Crystals that contain fluorine: selection by band gap

Sought: a crystal, out of 16 crystals that contain fluorine, whose band gap is within 0.200 eV of 0.983 eV. Method: LDA. Program: Elk. One candidate per run. All structures had been relaxed with PBE before these calculations.

The mean atomic mass of each candidate is already known:

| candidate | structure | mean atomic mass (u) |
|---|---|---|
| CsPbF3 | cubic perovskite | 79.42 |
| YF3 | ReO3 type | 36.48 |
| BaSr3F8 | Pm-3m | 46.01 |
| MgF2 | P4_2/mnm | 20.77 |
| CsRbClF | P4mm | 68.21 |
| CsCdF3 | cubic perovskite | 60.46 |
| BaF2 | fluorite | 58.44 |
| Ca3PF3 | Pm-3m | 29.74 |
| Ca3MgF8 | Cmmm | 24.71 |
| CsAgF2 | R-3m | 69.69 |
| Ag2F | CdI2 type | 78.25 |
| LiAgF2 | I-42d | 38.20 |
| LiAgF2 | Pmn2_1 | 38.20 |
| HgF2 | fluorite | 79.53 |
| KMgF3 | cubic perovskite | 24.08 |
| CsMgF3 | cubic perovskite | 42.84 |

The selection uses a trend seen in earlier results for crystals that contain fluorine: a higher mean atomic mass mostly comes with a smaller band gap.

Run 1: Ca3PF3, band gap 2.070 eV. The value is above the target. The next candidate, LiAgF2 (I-42d), has a higher mean atomic mass (38.20 u) and gives 1.107 eV. This is within the tolerance of the target, so this crystal is the one sought.